## Matching a desired ionisation energy within films that contain tellurium

A crystal with an ionisation energy of 4.875 eV, within 0.040 eV, is sought among 9 films that contain tellurium. One candidate at a time is calculated with MS2 in VASP. Structure relaxation had been done separately with PBEsol. For each candidate, the band gap has been calculated before. These values are summarised in the table that follows.

\begin{tabular}{lrrr}
\hline
candidate & crystal structure & film & band gap (eV) \\
\hline
K4TeC4S3N4(010) & – & 13 Å, Te at the surface & 4.040 \\
Sb4Te5Se(010) & C2/m & 8.5 Å & 0.692 \\
LiSbTe2(11-20) & R-3m & 8.5 Å & 0.683 \\
GePb4Te4Se(11-20) & R3m & 8.8 Å & 0.822 \\
Cd3Te2Se(110) & – & 14 Å, Se at the surface & 1.290 \\
InTe(101) & I4/mcm & 8.1 Å & 0.248 \\
CdTe(110) & – & 14 Å, Te at the surface & 1.519 \\
NaSbTe2(11-20) & R-3m & 10.9 Å & 0.586 \\
Cd3TeSe2(10-10) & – & 11 Å, Te at the surface & 0.997 \\
\hline
\end{tabular}

For films that contain tellurium, earlier results link the band gap to the ionisation energy. Those with a larger band gap mostly have a higher ionisation energy. The search makes use of this trend. The first candidate is CdTe(110), with an ionisation energy of 5.366 eV. This result is too high, so the next candidate should have a smaller band gap. It is InTe(101), with a band gap of 0.248 eV, and gives 4.262 eV. The last two results, joined by a straight line, point to a band gap of about 0.954 eV. Cd3TeSe2(10-10) is nearest among those left (0.997 eV) and gives 5.189 eV. From a straight line through the last two results, the target lies at a band gap of about 0.743 eV. The next candidate is Sb4Te5Se(010), with 0.692 eV. Its result is 4.857 eV. This value is within the tolerance. The search ends with this crystal, after four runs.